### Matching a target formation energy among crystals that contain lanthanum

The search covers 12 crystals that contain lanthanum. The goal is a formation energy of -2.18 eV/atom, within 0.10 eV/atom. Each candidate is calculated in turn with LDA in CP2K 2026.2. Earlier calculations provide the volume per atom of every candidate. The table shows them.

```json
[
  {"candidate": "LaYS3 (P3m1)", "volume per atom (Å³)": 23.519},
  {"candidate": "LaYSe3 (P3m1)", "volume per atom (Å³)": 26.792},
  {"candidate": "LaYV2O8 (I-4m2)", "volume per atom (Å³)": 13.689},
  {"candidate": "LaYO3 (P3m1)", "volume per atom (Å³)": 14.349},
  {"candidate": "LaAlO3 (cubic perovskite)", "volume per atom (Å³)": 10.502},
  {"candidate": "La2Y2Si3 (P-6m2)", "volume per atom (Å³)": 29.835},
  {"candidate": "LaYGeI2 (P2/m)", "volume per atom (Å³)": 32.908},
  {"candidate": "LaIn2BiO6 (Pmn2_1)", "volume per atom (Å³)": 13.631},
  {"candidate": "La2SnPbO6 (R-3)", "volume per atom (Å³)": 15.267},
  {"candidate": "LaYTe3 (P3m1)", "volume per atom (Å³)": 33.163},
  {"candidate": "KLaS2 (R-3m)", "volume per atom (Å³)": 27.322},
  {"candidate": "LaSn2Pb (P4/mmm)", "volume per atom (Å³)": 26.888}
]
```

Earlier results on crystals that contain lanthanum give a trend. Where the volume per atom is larger, the formation energy is mostly higher. The choice of candidate follows it. The search starts with LaAlO3. The result is -3.66 eV/atom. The result is below the target, so a crystal with a larger volume per atom comes next. This is LaYS3, with 23.519 Å³. Its result is -2.23 eV/atom. This crystal meets the target of -2.18 eV/atom. The search stops here.